Here I looked for the share of Ag replaced by Al that gives Ag (fcc) a density of 5.5 g/cm³, allowing a deviation of 0.4 g/cm³. All runs used MACE-MPA-0 in MACE. One thing to be aware of is that the setting cannot be varied freely. Runs are possible at 0, 25, 50, 75 and 100 % and at no other values.

At 0 %, the starting point, the result is 9.9 g/cm³. Starting at an extreme setting has a useful consequence here: the value was too high, so every remaining candidate lies on the same side. The next run used 25 % and returned 8.5 g/cm³.

Drawing a straight line through the last two results puts the target at roughly 79 %. The closest setting I could use is 75 %, and it gives 4.7 g/cm³. Since the target falls between the values at 25 % and 75 %, I tried 50 %, which lies in between. That gives 6.7 g/cm³. Neither 50 % nor 75 % gives a value within the tolerance, although the target of 5.5 g/cm³ lies between their results and they are adjacent settings. The closest is 75 %, with 4.7 g/cm³. A linear estimate places the target at about 65 %.